## Finding the strain along [0001] under uniaxial stress that gives ScAl2N3 (P3m1) the wanted minimum direct gap

Here's the question: at which strain along [0001] under uniaxial stress does the minimum direct gap of ScAl2N3 (P3m1) reach 5.352 eV, to within 0.008 eV? We answer it with GLLB-SC calculations in GPAW. Just so it's clear where the structures come from, they had been relaxed with PBEsol beforehand, not with the method used for these values. Our options for the calculation are 0, +1, +2 and +3 %. Any answer has to be one of these.

The first run, at +2 %, gives 5.421 eV. The result is too high. To find out which way to go, we need a second point, taken at +3 %, and it comes out at 5.355 eV. And that does it. At +3 % the value is 5.355 eV, close enough to 5.352 eV, and it took two runs.